Among 13 crystals that contain niobium, we look for a formation energy of -0.373 eV/atom, within 0.040 eV/atom. The formation energy of each candidate is calculated in turn, with PET-OMat-S in UPET 0.3.1.

The following table gives the mean nearest-neighbour distance for each candidate, as obtained in earlier calculations.

| candidate | structure | mean nearest-neighbour distance (Å) |
|---|---|---|
| ZrHf3Nb2C3N3 | Pm | 2.24 |
| HfTi3Nb2N6 | P4/mmm | 2.14 |
| TaNb2N3 | Amm2 | 2.23 |
| Ta2Nb2VC5 | Imm2 | 2.19 |
| Nb6AlPt | P-4m2 | 2.67 |
| Nb3AlCN3 | Pmm2 | 2.14 |
| Ti5Nb2N7 | C2/m | 2.12 |
| TiNbSi2 | Pmmm | 2.60 |
| NbCrMo2N4 | P2/m | 2.14 |
| TaNbMo2C2 | P3m1 | 2.15 |
| Ti3NbSi4 | Pmm2 | 2.66 |
| NbMo3N4 | P-6m2 | 2.18 |
| NbW2MoSi8 | Cmmm | 2.63 |

The search is guided by a trend seen in earlier results for crystals that contain niobium, where a larger mean nearest-neighbour distance mostly goes with a higher formation energy.

Our first calculation is for TiNbSi2, with a result of -0.437 eV/atom. Too low. We therefore choose NbW2MoSi8, with a larger mean nearest-neighbour distance of 2.63 Å, and obtain -0.400 eV/atom. This crystal is the one we were looking for, since its result lies within the tolerance of the target.